### Search for the share of O replaced by S at which Mg2ZnCdO4 (Pm) reaches a given Debye temperature

For Mg2ZnCdO4 (Pm), the share of O replaced by S is varied until the Debye temperature comes to 344.3 K within 5.0 K. Runs use VASP with PBEsol. Runs are possible only at 0, 25, 50, 75 and 100 %.

Run 1 at 50 %: 319.5 K. The value is too low. With only one run the direction is unknown, so the next run probes 100 % and gives 293.1 K. A straight line through the last two runs reaches the target at about 3 %. The nearest available setting, 0 %, gives 392.6 K. Since the results at 0 % and 50 % bracket the target, 25 % is tried next and gives 347.5 K. This meets the target 344.3 K within the tolerance. The search ends here, after four runs.